Finding a crystal with a given electron affinity among films with (11-20) faces

Using PBE+D3(BJ) in CP2K, we look through 10 films with (11-20) faces one by one for an electron affinity of 4.298 eV, within 0.090 eV. For the structures, we used geometries relaxed with PBE.

We already have the band gaps of all the candidates from earlier work:

```
candidate,crystal structure,film,band gap (eV)
AlInO3(11-20),R3c,10.4 Å,1.70
ZnCdO2(11-20),R3m,3.4 Å,1.56
GaIn4Sb5(11-20),R3m,7.0 Å,0.30
BaMgC2O6(11-20),R-3m,5.1 Å,3.93
AlGaPN(11-20),R3m,5.3 Å,0.65
Ga2AsN(11-20),P3m1,3.6 Å,2.05
KBrO3(11-20),R3m,6.0 Å,4.58
Ga3SbAs2(11-20),P3m1,4.2 Å,1.30
In2BAs3(11-20),P3m1,6.1 Å,0.29
Al3As2P(11-20),P3m1,10.0 Å,0.90
```

Among films with (11-20) faces, a larger band gap has mostly gone with a smaller electron affinity in earlier results. We use this to choose the next candidate.

1. A first calculation, for KBrO3(11-20), yields an electron affinity of 2.202 eV.
2. Too low, then, so we look for a smaller band gap and pick Ga3SbAs2(11-20) (1.30 eV). The result is 3.682 eV.
3. This is below the target, so we move to a crystal with a smaller band gap, namely GaIn4Sb5(11-20) (0.30 eV), which gives 4.304 eV.

This crystal is the one sought, which ends the search after three runs.